We searched for the biaxial strain in the (100) plane that brought the volume per atom of LiNiO2 (C2/m) to 8.53 Å³, within 0.02 Å³, using PBEsol calculations performed with VASP. The grid of settings comprised 0, +1.5, +3 and +4.5 % only.

A first calculation was made at 0 % and gave 8.27 Å³. The value obtained so far was too low. Since stretching a crystal usually gives it more volume, the next run used +1.5 %, which gave 8.40 Å³. A straight line through the last two runs reached the target at about +3.0 %. The nearest available setting was +3 %, which gave 8.52 Å³. This was within the tolerance, and the search ended.